The aim is the share of O replaced by S at which Ge2SnO6 (C2) has a mean nearest-neighbour distance of 1.79 Å, to within 0.02 Å. Calculations use MACE-MPA-0+D3(BJ) in MACE 0.3.16. Runs are restricted to 0, 33.3, 66.7, 83.3 and 100 %, and the search is confined to these settings.

A first run at 33.3 % yields 1.89 Å.

The value is too high. One run gives no direction, so the next run is at 66.7 %, giving 2.00 Å.

A straight line through the last two runs reaches the target at about 3 %. The nearest available setting, 0 %, gives 1.78 Å.

That result is within the tolerance, and the search stops after three runs.